The volume per atom of TiSnSe2S2 (P3m1) as a function of biaxial strain in the (0001) plane

At which biaxial strain in the (0001) plane does the volume per atom of TiSnSe2S2 (P3m1) reach 23.638 Å³, within 0.030 Å³? We answered this with calculations using rVV10 in the unnamed code. The available runs are restricted to -1, -0.5, 0, +0.5 and +1 %, and intermediate settings were not computed.

Starting at 0 %, we obtain 23.352 Å³. So far the result is too low. Because stretching a crystal usually gives it more volume, the search continued with +1 % and obtained 23.633 Å³. The result falls within the tolerance, so no further runs are needed. In total the search took two runs.